To identify which of 11 crystals of two elements has a minimum direct gap of 2.681 eV within 0.100 eV, we calculate the candidates one at a time with LDA (VWN) in FLEUR MaX-R8.1. The structures come from a prior relaxation with PBE. The table below lists the mean atomic mass of each candidate, which is known beforehand.

| candidate | structure | mean atomic mass (u) |
|---|---|---|
| BP | wurtzite | 21 |
| Sc2O3 | P-3m1 | 28 |
| RuSi | P2_13 | 65 |
| Si7Ge | P-43m | 34 |
| SnO2 | Pbcn | 50 |
| CuP2 | P2_1/c | 42 |
| GaN | wurtzite | 42 |
| SiGe | Imm2 | 50 |
| GaN | zinc blende | 42 |
| GeO2 | P3_221 | 35 |
| InP | zinc blende | 73 |

We rely on earlier results for crystals of two elements, in which a higher mean atomic mass mostly accompanies a smaller minimum direct gap, to select among the candidates.

Starting with CuP2, we find a minimum direct gap of 0.816 eV.

The value falls short of the target, and we choose BP, whose mean atomic mass is lower at 21 u. It gives 2.716 eV.

With this result, the search finds the crystal that matches the target of 2.681 eV.